This memo records a search for the biaxial strain in the (001) plane at which Mg3As2 (Pn-3m) reaches a volume per atom of 23.64 Å³, give or take 0.04 Å³. All runs use PBEsol in the unnamed code. My runs are limited to 0, +0.8, +1.6 and +2.4 %.

A first calculation at 0 % yields 23.38 Å³. It is known that stretching a crystal usually gives it more volume. The value I have is too low, so I stepped to +1.6 % on the appropriate side and obtained 23.89 Å³. The straight line through the last two results meets the target at about +0.82 %. At +0.8 %, the closest setting, the result is 23.63 Å³. That meets the target within tolerance. I ended the search after three runs.